Target: elastic constant C11 of 227.51 GPa, tolerance 6.00 GPa. Candidates: 8 crystals of four elements. Method: PET-OMat-S. Program: UPET. Calculations are made one candidate at a time.

The mean nearest-neighbour distance of each candidate, known from earlier calculations, is listed below.

| candidate | mean nearest-neighbour distance (Å) |
|---|---|
| Ti3Pd3Si2Ge (P-62m) | 2.53 |
| FeCo3Ni3Ge (P4mm) | 2.48 |
| Sc6SiSnB (P-6) | 2.70 |
| SmCoPF (P4/nmm) | 2.36 |
| CdCu2PbTe4 (I-42m) | 2.68 |
| Li4InAgGe2 (R-3m) | 2.70 |
| TiNiBi2S6 (R3) | 2.46 |
| HfMo2CN2 (P3m1) | 2.18 |

The choice is guided by earlier results for crystals of four elements: in these, the elastic constant C11 is mostly lower where the mean nearest-neighbour distance is larger.

Starting with Sc6SiSnB, the calculation yields an elastic constant C11 of 124.29 GPa.

To raise the result, Ti3Pd3Si2Ge is chosen, whose mean nearest-neighbour distance is smaller (2.53 Å). Its value is 225.79 GPa.

This crystal is the one sought, and the search ends.